## Density of In2AsP (Pmn2_1) as a function of share of In replaced by Al

This entry determines the share of In replaced by Al at which In2AsP (Pmn2_1) attains a density of 5.0 g/cm³, within a tolerance of 0.1 g/cm³. The calculations use PBE and were run in GPAW 26.7.0. Calculations can be performed only at the following settings: 0, 25, 50, 75 and 100 %.

The first run, at 100 %, gives 3.0 g/cm³.

The first run used a setting at one end of the available range, and its result was too low. Only settings on one side therefore remain, and the next run uses 75 %, which gives 3.6 g/cm³.

A linear estimate from the last two results places the target near 17 %. The run is therefore made at 25 %, the closest setting available, and yields 4.6 g/cm³.

According to a straight line through the last two points, the target lies at about 5 %. Of the available settings, 0 % is nearest. It yields 5.0 g/cm³.

The deviation from the target is within the tolerance, and the search ends here.